# Screening crystals that contain indium for a target transverse speed of sound

The question is which of 12 crystals that contain indium has a transverse speed of sound of 4.2 km/s, within 0.1 km/s. The transverse speed of sound is calculated for one candidate at a time with r2SCAN+D3(BJ)-ATM in the unnamed plane-wave code.

Earlier calculations provide mean nearest-neighbour distance for all candidates, as summarised below.

| candidate | structure | mean nearest-neighbour distance (Å) |
|---|---|---|
| GaIn2N3 | Cm | 2.030 |
| YScInN3 | Imm2 | 2.293 |
| GaIn3BiAs3 | Amm2 | 2.623 |
| AlInO3 | R3c | 1.926 |
| GaIn3SbAs3 | Amm2 | 2.602 |
| Al2In2SbAsP2 | Pmm2 | 2.484 |
| AlIn2N3 | Cm | 1.995 |
| In4SbAsP2 | Pmm2 | 2.609 |
| In4SbAs3 | P-43m | 2.670 |
| In2SbP | P-4m2 | 2.645 |
| In3AsP2 | Imm2 | 2.561 |
| InSe | rock salt | 2.917 |

For crystals that contain indium, earlier results show that a larger mean nearest-neighbour distance mostly goes with a lower transverse speed of sound. This was used to guide the choice.

For AlIn2N3, taken as the first candidate, 3.5 km/s is obtained. As the result is below the target, AlInO3 was chosen next for its smaller mean nearest-neighbour distance (1.926 Å). This gives 4.2 km/s. The search therefore stops here, since this is the crystal that was sought.